The task is to find the pressure at which ScP (rock salt) has a density of 3.81 g/cm³, within 0.02 g/cm³. I use PBE calculations in VASP 6.6.1 for it. I can run the calculations at 0, 4, 8, 12 and 16 GPa and at no other settings.

At 0 GPa, the first run comes out at 3.36 g/cm³.
At this point the result is too low, and pressure raises the density. That points to 8 GPa, and the run there gives 3.61 g/cm³.
A straight line through the last two results points to about 14.4 GPa. I run 16 GPa, the closest setting available, and it gives 3.82 g/cm³.
That result is close enough to 3.81 g/cm³, and the search ends after three runs.